Among 11 crystals that contain germanium, which one has an effective electron mass of 0.47 mₑ (within 0.01 mₑ)? We compute candidates singly with r2SCAN in VASP. The structures come from a prior relaxation with rev-vdW-DF2.

From earlier calculations we already know the band gap of every candidate. The table collects these values.

```
candidate          band gap (eV)
YGeSb3Te7 (P3m1)            0.45
Mg2GePbO4 (Cm)              1.72
Ge4Se3S (Cmc2_1)            0.97
GeBi2Te4 (R-3m)             0.73
GeBi3SbTe7 (P3m1)           0.51
GeSnTeSe (Pmc2_1)           0.55
GeBi3SbS7 (P3m1)            0.76
MgGe2SnO4 (I4mm)            1.12
GeBi3SbSe7 (P3m1)           0.43
ScGeSb3Te7 (P3m1)           0.40
GeSn7O8 (Cm)                1.59
```

Earlier results on crystals that contain germanium guide the search. In that group, crystals whose band gap is larger mostly have a larger effective electron mass. First we compute GeBi3SbS7 and find an effective electron mass of 0.25 mₑ. That is too low, so we take a crystal with a larger band gap: GeSn7O8, with 1.59 eV. It gives 0.35 mₑ. We need a larger band gap and take Mg2GePbO4, with 1.72 eV. It returns 0.47 mₑ. That matches the target 0.47 mₑ within the tolerance, and the search stops at this crystal after three runs.